Here we're looking for the share of Si replaced by Ge that gives Si2Sn (Cm) a density of 3.886 g/cm³, within 0.080 g/cm³. The calculations are done with GFN1-xTB in tblite. We can only run it at 0, 12.5, 62.5, 75 and 100 %, so those are the settings to pick from.

First try: 100 %, which gives 5.437 g/cm³. Too high on the first try, and that was at the end of the range, so there is nothing further in that direction. We go to 75 %, which comes out at 5.075 g/cm³. Good direction, so we keep going to 62.5 %, which gives 4.886 g/cm³. We're getting closer, but we need to go further. At 0 % we get 3.861 g/cm³. That lands inside the tolerance around the target of 3.886 g/cm³, so we stop. Between the runs, exactly 3.886 g/cm³ would fall at approximately 1.5 %, by interpolation.